We ask at which biaxial strain in the (001) plane the maximum zone-centre phonon frequency without LO shift of ZrO2 (P4_2/nmc) reaches 650 cm⁻¹, within 4 cm⁻¹. PBE calculations in SIESTA answer this. Calculations are available only at -3.6, -2.4, -1.2 and 0 %.

The search begins at 0 %, with a result of 624 cm⁻¹. The search began at an end of the available settings. That result falls short of the target. The next candidate is -2.4 %, on the only side left. It yields 674 cm⁻¹. The last two runs suggest, by a straight line, about -1.2 %. The closest setting we can use is -1.2 %. It yields 650 cm⁻¹. It matches the target of 650 cm⁻¹ within the tolerance. No further runs are needed.